Question: which of 13 crystals that contain scandium has a bulk modulus of 176.51 GPa, within 6.00 GPa? Method: PET-OMAD-S in UPET 0.3.1, one candidate per run. Earlier calculations give the formation energy of each candidate. They are listed below.

```
candidate            formation energy (eV/atom)
ScAlBi2 (R-3m)                           -0.170
CsLuScAsC (P4mm)                         -0.382
Sc4Cu2AsPSe4 (C222)                      -0.931
Sc3Ga2N5 (C2/m)                          -1.293
Sc3GaPb (Pm-3m)                          -0.226
Sc2Ir (I4/mcm)                           -0.774
ScB2C2 (P4/mbm)                          -0.415
ScGa3In2N6 (P3m1)                        -0.535
YSc2AlN4 (P1)                            -1.703
Lu2Sc3N5 (Immm)                          -1.897
YScN2 (Pmmn)                             -1.938
Sc2AsN (Cm)                              -1.383
Sc4InN5 (I4/m)                           -1.620
```

For crystals that contain scandium, the bulk modulus mostly falls as the formation energy rises. Earlier results show this. The choice of the next candidate follows it.

The first candidate is Lu2Sc3N5. Its bulk modulus comes out at 192.57 GPa. Too high. YSc2AlN4 is chosen next for its higher formation energy of -1.703 eV/atom. The result is 172.91 GPa. The crystal meets the target. No further candidates are needed.